Target: a minimum direct gap of 2.93 eV for ZnCdW2O8 (P2), within 0.01 eV. Setting varied: biaxial strain in the (100) plane. Method: PBE in SIESTA 5.4.2. The data set covers -0.8, 0, +0.8 and +1.6 % and no other settings.

First run: at 0 %, 2.91 eV. This is below the target, and the direction is not yet known. The next run is at -0.8 % and gives 2.93 eV. The target is met within the tolerance. The search ends after two runs.